Finding the biaxial strain in the (010) plane that gives MgCd5S6 (Cm) a wanted minimum direct gap

The task: find the biaxial strain in the (010) plane at which MgCd5S6 (Cm) has a minimum direct gap of 2.387 eV, to within 0.009 eV. Each run is an HSE06 calculation in the unnamed code. The structures used here come from an earlier relaxation with r2SCAN, a different method. Only the settings -3.6, -2.4, -1.2 and 0 % are available for runs.

At -2.4 %, the first result is 2.409 eV.

We are too high, and a single run says nothing about the direction. So we also run at 0 %, which gives 2.444 eV.

A linear estimate from the last two runs points to about -3.9 %, so we run at -3.6 %, the closest setting, and get 2.363 eV.

Here the search ends without a match. The results for -3.6 % and -2.4 % bracket 2.387 eV, but neither is close enough. The best available is -2.4 %, giving 2.409 eV. Straight-line interpolation puts the target at about -3.0 %.